Calculations with PET-MAD-S 1.6, performed in UPET 0.3.1, are used to determine the strain along [010] under uniaxial stress at which Al6GaInN8 (Pm) attains a density of 4.33 g/cm³, within 0.01 g/cm³. Results may be obtained at -2.4, -1.2, 0, +1.2 and +2.4 %, but not at intermediate or other settings.

The first run, at 0 %, gives 4.27 g/cm³. At this stage the result was too low. It is known that stretching a crystal usually lowers its density. Accordingly, the search moved to -1.2 %, where the calculated value was 4.30 g/cm³.

The straight line through the two most recent points crosses the target at about -2.4 %. A run at -2.4 %, the nearest available setting, gives 4.33 g/cm³. As this is within the tolerance of the target value, no further runs were made. The search required three runs.